Using VASP with r2SCAN, the effective hole mass is calculated for one of 10 crystals of four elements after another, until one comes within 0.09 mₑ of 2.23 mₑ. All calculations start from structures that had already been relaxed with PBE. Earlier calculations already give the minimum direct gap for every candidate, as listed here.

<table>
<tr><th>candidate</th><th>structure</th><th>minimum direct gap (eV)</th></tr>
<tr><td>LaTa2AlO8</td><td>P2</td><td>4.205</td></tr>
<tr><td>CaLi3MnP3</td><td>R-3</td><td>0.647</td></tr>
<tr><td>CdSi2SnO7</td><td>C2</td><td>3.379</td></tr>
<tr><td>LuScSi2O7</td><td>C2</td><td>5.316</td></tr>
<tr><td>HfZn2SnO6</td><td>R3</td><td>3.103</td></tr>
<tr><td>Mg3Zn3Cd2O8</td><td>P3m1</td><td>1.056</td></tr>
<tr><td>Sr2CaTi2O7</td><td>I4mm</td><td>2.612</td></tr>
<tr><td>AlGaSbAs</td><td>R3m</td><td>0.673</td></tr>
<tr><td>Li2AlGaO4</td><td>C2/m</td><td>5.506</td></tr>
<tr><td>Ba2ScNbO6</td><td>Amm2</td><td>2.162</td></tr>
</table>

Earlier results for crystals of four elements show that those with a larger minimum direct gap mostly have a larger effective hole mass, which helps guide the choice.

A first calculation for LuScSi2O7 yields an effective hole mass of 3.14 mₑ. To bring the value down, a crystal with a smaller minimum direct gap is needed. LaTa2AlO8, with a minimum direct gap of 4.205 eV, gives 2.23 mₑ. This is the crystal that was being looked for, so the search ends here.